A screen of crystals that contain scandium for a chosen band gap

Which of 10 crystals that contain scandium has a band gap of 1.515 eV, within 0.090 eV? We calculate the band gap one candidate at a time with PBEsol in VASP 6.6.1. Earlier calculations give the mean nearest-neighbour distance of each candidate, listed below.

<table>
<tr><th>candidate</th><th>structure</th><th>mean nearest-neighbour distance (Å)</th></tr>
<tr><td>Sc2AsS</td><td>R-3m</td><td>2.64</td></tr>
<tr><td>ScAl3</td><td>Cu3Au type</td><td>2.88</td></tr>
<tr><td>LaScAlBiO6</td><td>I-4</td><td>2.02</td></tr>
<tr><td>ScZrGaAu</td><td>F-43m</td><td>2.91</td></tr>
<tr><td>Sc4Te3Se3</td><td>C2</td><td>2.72</td></tr>
<tr><td>KScSn2O6</td><td>P4/mmm</td><td>2.15</td></tr>
<tr><td>Sc5Ge3</td><td>P6_3/mcm</td><td>2.74</td></tr>
<tr><td>Sc6InN7</td><td>R-3m</td><td>2.24</td></tr>
<tr><td>Ca2ScSbO6</td><td>I4/m</td><td>2.08</td></tr>
<tr><td>LaSc3S6</td><td>Imm2</td><td>2.53</td></tr>
</table>

Earlier results for crystals that contain scandium show that those with a larger mean nearest-neighbour distance mostly have a smaller band gap. We use this to guide the choice. First up is Sc6InN7. Its band gap is 0.170 eV. That is too low, so the next candidate should have a smaller mean nearest-neighbour distance: LaScAlBiO6, with 2.02 Å. It gives 2.329 eV. The last two results, joined by a straight line, call for a mean nearest-neighbour distance of about 2.10 Å. We take Ca2ScSbO6, the nearest remaining match at 2.08 Å, and get 3.807 eV. Against expectation, Ca2ScSbO6 ends up further from the target. The mean nearest-neighbour distance is only part of the picture, and the search continues. We need to come down, so we try a larger mean nearest-neighbour distance: KScSn2O6 at 2.15 Å, which gives 1.467 eV. That meets the target of 1.515 eV, and this crystal is the one we were after.